Among 13 crystals of space group Pm, one with a shear modulus of 168.90 GPa within 4.00 GPa is sought. Candidates are calculated one after another using PET-OMAD-S in UPET. The mean nearest-neighbour distance of every candidate is known from earlier calculations and is given in the following table.

```
candidate     mean nearest-neighbour distance (Å)
MgZn2CdS4                                   2.361
In3Ag3SnSb                                  2.825
PdPt3Si3Ge                                  2.437
MgZn8CdSe10                                 2.451
Cd2Ag4GeSnS8                                2.391
Ga7BP8                                      2.227
Sn6Te2Se3S                                  2.955
Pt3WSi4                                     2.455
AlIn3Sb2As2                                 2.602
Pt8Si5Ge3                                   2.435
Mg3CdTe4                                    2.789
Hf6CN3                                      2.245
Hf2Ta3V3C8                                  2.121
```

For crystals of space group Pm, previous results show a lower shear modulus in most cases where the mean nearest-neighbour distance is larger. This relation directs the search.

The first candidate is AlIn3Sb2As2, with a shear modulus of 23.42 GPa.

This is too low, so a crystal with a smaller mean nearest-neighbour distance is taken next: Hf2Ta3V3C8, whose mean nearest-neighbour distance is 2.121 Å. It gives 166.72 GPa.

This crystal is therefore the one sought, and the search ends.